Which of 9 films that contain oxygen has an ionisation energy of 5.867 eV, within 0.100 eV? We calculate the ionisation energy for one candidate at a time, with r2SCAN in the unnamed plane-wave code.

For each candidate, the mean nearest-neighbour distance comes from earlier calculations. They are listed here.

\begin{tabular}{lrrr}
\hline
candidate & crystal structure & film & mean nearest-neighbour distance (Å) \\
\hline
MgO(11-20) & wurtzite & 8.3 Å & 1.929 \\
ScIn2Cu3O6(010) & C2/m & 14.8 Å & 1.898 \\
Ba3IrO6(010) & – & 12 Å, O at the surface & 2.136 \\
Mg3ZnO4(11-20) & R-3m & 6.0 Å & 1.989 \\
MgCd2O3(11-20) & P3m1 & 3.5 Å & 1.960 \\
Ga2O3(100) & Pbcn & 3.7 Å & 1.895 \\
Y2Si2O7(110) & C2/m & 16.3 Å & 1.735 \\
TiO2(010) & Pbca & 13.9 Å & 1.867 \\
Ba3Lu2O6(101) & I4/mmm & 12.6 Å & 2.250 \\
\hline
\end{tabular}

For films that contain oxygen, earlier results point one way. When the mean nearest-neighbour distance is larger, the ionisation energy is mostly lower. That helps decide which candidate to try. We start with Ga2O3(100). The result is 6.841 eV. The result is above the target. We turn to a crystal with a larger mean nearest-neighbour distance: Mg3ZnO4(11-20), at 1.989 Å. Its result is 4.951 eV. Draw a straight line through the last two points. It reaches the target at a mean nearest-neighbour distance of roughly 1.943 Å. MgO(11-20), at 1.929 Å, is the closest match left. It gives 5.809 eV. That is close enough to 5.867 eV. The search among the crystals ends here.